Which of 11 crystals of three elements has an effective electron mass of 0.685 mₑ, within 0.020 mₑ? I calculate the effective electron mass one candidate at a time with LDA in VASP. The table below lists the band gap of every candidate, taken from earlier calculations.

```
candidate        band gap (eV)
SnSiO4 (Pc)               2.67
LiAsSe2 (Cm)              0.33
K4BrCl3 (Pmmm)            4.44
TiSnS4 (I-4)              0.78
Al2CS (R3m)               0.75
Al3In2As5 (R3m)           0.57
MgSiN2 (I-42d)            3.37
YGa2N3 (P2_1/m)           1.30
ZrSiO4 (Amm2)             4.78
Hf5GeN8 (I-4)             1.61
HfGeO4 (I-4m2)            3.23
```

Earlier results for crystals of three elements show that those with a larger band gap mostly have a larger effective electron mass. I use this to guide the choice.

1. First, MgSiN2: 0.415 mₑ.
2. Below the target, so the next candidate should have a larger band gap. K4BrCl3, at 4.44 eV, gives 0.354 mₑ.
3. The result of K4BrCl3 moved away from the target, against the rule of thumb, so the band gap is not all that counts. Since the value falls short, I move to a larger band gap and choose ZrSiO4 (4.78 eV). The result is 0.672 mₑ.

It matches the target of 0.685 mₑ, and I stop after three runs.